Goal for TiSn3S8 (R-3m): find the biaxial strain in the (0001) plane at which its density reaches 4.115 g/cm³, within 0.007 g/cm³. We calculate this with PBEsol in Quantum ESPRESSO. The available settings are limited to 0, +0.75, +1.5 and +2.25 %, and the answer must be sought among these.

Run 1 at +0.75 % gives 4.069 g/cm³.

With the value too low and knowing that stretching a crystal usually lowers its density, we step over to 0 %. That run gives 4.113 g/cm³.

That is within the tolerance, so the search stops here after two runs.